**A search over the pressure for a target density of HgCdTe2 (P3m1)**

Calculations with PBE in GPAW 26.7.0 are used to find a pressure for HgCdTe2 (P3m1). At that setting, the density should equal 6.68 g/cm³ within 0.03 g/cm³. Calculations are available only at the following settings: 0, 1, 2 and 4 GPa.

A first calculation at 2 GPa yields 6.83 g/cm³.

So far the result is too high. It is known that pressure raises the density. The search therefore moves to 1 GPa. The value there is 6.67 g/cm³.

This lies within the tolerance of the target, so the search ends.

If we interpolate between the runs, exactly 6.68 g/cm³ corresponds to about 1.06 GPa.